### Biaxial strain in the (0001) plane and the Fermi velocity of MnTe (NiAs type)

At which biaxial strain in the (0001) plane does the Fermi velocity of MnTe (NiAs type) reach 3.284 ×10⁵ m/s, within 0.030 ×10⁵ m/s? Calculations with PBE in GPAW 26.7.0 answer this. We can compute results at -3, -2, -1 and 0 %, and at no other setting.

We start at 0 %. The result is 2.919 ×10⁵ m/s.

The search started from an extreme setting. That run gave a value that was too low. All remaining settings therefore lie on one side. The next choice was -2 %, which gave 3.302 ×10⁵ m/s. This is within the tolerance, and the search ends.